**Adjusting the longitudinal speed of sound of NaCl (rock salt) by varying the share of Cl replaced by Br**

For NaCl (rock salt), the share of Cl replaced by Br is to be found at which the longitudinal speed of sound comes to 3.87 km/s ± 0.06 km/s. Each setting is calculated with PBEsol in VASP 6.6.1. The possible settings for a run are limited to 0, 25, 50, 75 and 100 %, so the answer has to be found among these values.

We begin at 75 %, which yields 3.61 km/s. The value is too low so far. To learn how it responds, the next run is at 100 %, giving 3.43 km/s. From the last two results a linear estimate of 39 % follows. The nearest available setting to this is 50 %, which gives 3.88 km/s. This value satisfies the tolerance, so the protocol stops at this point.

The table below lists all runs described above, in the order in which they were carried out.

| share replaced (%) | longitudinal speed of sound (km/s) |
|---|---|
| 75 | 3.61 |
| 100 | 3.43 |
| 50 | 3.88 |